So, for LaIn2BiO6 (P-3m1): which biaxial strain in the (0001) plane brings its volume per atom to 15.069 Å³, to within 0.020 Å³? We'll work it out with PBEsol, using GPAW. The runs are limited to -2.4, -1.6, -0.8 and 0 %, with nothing in between.

The first run, at -2.4 %, gives 15.013 Å³. The value so far is too low, and we know that stretching a crystal usually gives it more volume. That points us to -1.6 %, which gives 15.111 Å³. No available setting hits the target. The results for -2.4 % and -1.6 %, which are next to each other, lie on either side of 15.069 Å³, but both fall outside the tolerance. The closest is -1.6 %, with 15.111 Å³. Linear interpolation between them gives about -1.94 %.